This memo reports a search among 11 crystals of two elements for one with a minimum direct gap of 6.862 eV, to within 0.200 eV. Candidates are calculated one after another with HSE06+D3(BJ) using VASP 6.6.1. Before these calculations, all structures were relaxed using r2SCAN+D3(BJ). Already available for all candidates is the mean atomic mass, shown below.

```
candidate	mean atomic mass (u)
P2S3 (P2_1/c)	32
MoSe2 (R3m)	85
SnSe2 (CdI2 type)	92
Se2C (Cmce)	57
SnS2 (R-3m)	61
Sb2S3 (Pnma)	68
ZrSe2 (R3m)	83
BeS (zinc blende)	21
SiO2 (CdI2 type)	20
TiS2 (R3m)	37
SO2 (Aea2)	21
```

As earlier results for crystals of two elements show, a higher mean atomic mass usually means a smaller minimum direct gap. Candidates are chosen with this in mind.

The first candidate is SnSe2, and its minimum direct gap comes out as 1.879 eV.

With the result too low, the search moves to P2S3, whose mean atomic mass is 32 u, a lower value. It yields 3.219 eV.

The value is below target. A lower mean atomic mass should help, so SiO2 (mean atomic mass 20 u) was run next and gives 8.648 eV.

The value is above target. A higher mean atomic mass should help, so BeS (mean atomic mass 21 u) was run next and gives 6.858 eV.

Since this crystal fits, the search stops after four runs.